We want to know the biaxial strain in the (001) plane for which the strain normal to the plane of ZrHfTi2O8 (I-4) comes to -1.2 % within 0.2 %. Calculations with PBE, carried out in GPAW 26.7.0, will tell us. For this task, the runs have been set up at -2.4, -1.2, +1.2 and +2.4 % and at no other settings.

Our first run is at -1.2 %, and it comes out at 1.0 %. Our current result is too high, and we know that a crystal that is stretched in a plane usually gets thinner across it. This tells us which side of the range to search, and the next run, with +1.2 %, gives -0.9 %. That moved us towards the target without reaching it, so the next run is further on, at +2.4 %. It gives -1.8 %. At this point the search stops without success: the settings +1.2 % and +2.4 % are adjacent, their results bracket the target of -1.2 %, and both lie outside the tolerance. The nearest result belongs to +1.2 % and is -0.9 %. A straight line through the two points crosses the target near +1.6 %.

Here are all the runs from this section, listed in the order they were carried out.

```json
[
  {"strain (%)": -1.2, "normal strain (%)": 1.0},
  {"strain (%)": 1.2, "normal strain (%)": -0.9},
  {"strain (%)": 2.4, "normal strain (%)": -1.8}
]
```